Picking from crystals that contain zinc the crystal closest to a target band gap

Question: which of 15 crystals that contain zinc has a band gap of 1.972 eV, within 0.100 eV? We calculate the band gap with r2SCAN+D3(BJ)-ATM in the unnamed plane-wave code, one candidate at a time. For each candidate we already have the mean atomic mass:

<table>
<tr><th>candidate</th><th>mean atomic mass (u)</th></tr>
<tr><td>MgZnO2 (R3m)</td><td>30</td></tr>
<tr><td>Mg3ZnSiSnO8 (R3m)</td><td>30</td></tr>
<tr><td>Zn2SnO4 (spinel)</td><td>45</td></tr>
<tr><td>Mg3ZnSn2O8 (R-3m)</td><td>36</td></tr>
<tr><td>ZnCdSe2 (P-4m2)</td><td>84</td></tr>
<tr><td>ZnAg (CsCl type)</td><td>87</td></tr>
<tr><td>ZnAl2O4 (spinel)</td><td>26</td></tr>
<tr><td>Zn3Ga3SbAs2S3 (Cm)</td><td>64</td></tr>
<tr><td>ZnSnO3 (R3c)</td><td>46</td></tr>
<tr><td>SrCaZn4P4 (C2/m)</td><td>51</td></tr>
<tr><td>ZnCdSe2 (R3m)</td><td>84</td></tr>
<tr><td>MgZnAl4O8 (F-43m)</td><td>23</td></tr>
<tr><td>ZnO (rock salt)</td><td>41</td></tr>
<tr><td>Zn2SeS (P3m1)</td><td>60</td></tr>
<tr><td>MgZnTe2 (Pmc2_1)</td><td>86</td></tr>
</table>

Among crystals that contain zinc, a higher mean atomic mass has mostly gone with a smaller band gap in earlier results, so the search uses that.

ZnCdSe2 (R3m) first. Its band gap is 1.229 eV.

Below target. Next is Zn3Ga3SbAs2S3, with a lower mean atomic mass of 64 u. Result: 1.105 eV.

Zn3Ga3SbAs2S3 moves us away from the target instead of toward it. The mean atomic mass alone does not settle it. We go on searching. Since that is too low, we pick a crystal with a lower mean atomic mass, namely SrCaZn4P4 at 51 u. It gives 1.087 eV.

That is further off, although the mean atomic mass of SrCaZn4P4 pointed the other way. So the mean atomic mass is only a guide. The search continues. Since that is too low, we pick a crystal with a lower mean atomic mass, namely Mg3ZnSn2O8 at 36 u. It gives 1.941 eV.

That matches the target of 1.972 eV, so this crystal is the one, found after four runs.